**Finding the strain along [0001] under uniaxial stress at which LaYO3 (P3m1) reaches a given volume per atom**

In this example, the strain along [0001] under uniaxial stress is sought at which the volume per atom of LaYO3 (P3m1) reaches 14.74 Å³, within 0.01 Å³. The question is answered by calculations with PBEsol in VASP. Calculations can be run only at the following settings: -2, -1, 0, +1 and +2 %.

First, the calculation is run at -2 %, giving 14.46 Å³. The result obtained so far is too low. This can be corrected by using the fact that stretching a crystal usually gives it more volume. On that basis 0 % is chosen, giving 14.60 Å³. From the last two runs, a straight line gives about +2.0 % for the target. The closest available setting, +2 %, is chosen, and 14.74 Å³ is found. The target is therefore met within the tolerance, and the search ends here after three runs.